## Finding a crystal with a wanted volume per atom among crystals of space group P-3m1 that contain selenium

The question is which of 11 crystals of space group P-3m1 that contain selenium has a volume per atom of 30.73 Å³, within 0.40 Å³. We calculate the volume per atom with PET-OMat-S in UPET, one candidate at a time.

The candidates and their known mean atomic mass are listed in the table.

```
candidate   mean atomic mass (u)
Zn2PbSe2S                  87.99
Sn3Te2Se                  115.05
Mg2CdSe3                   66.32
ZnCd2TeSe2                 95.96
Pb3Te2Se                  159.30
La2Se3                    102.95
Sn2PbSe3                  113.59
Mg2ZnTeSe2                 66.59
Ge3Te2Se                   92.01
MgCd2Se2S                  73.19
Y2SeO2                     57.76
```

Earlier results for crystals of space group P-3m1 that contain selenium show that those with a higher mean atomic mass mostly have a larger volume per atom. We use this to guide the choice of candidates.

Our first calculation was for Pb3Te2Se. Its volume per atom is 33.55 Å³.

The result is above the target, which points to a crystal with a lower mean atomic mass. Next is Sn3Te2Se (115.05 u), giving 31.06 Å³.

This crystal meets the target within the tolerance, so no further candidates were needed after two runs.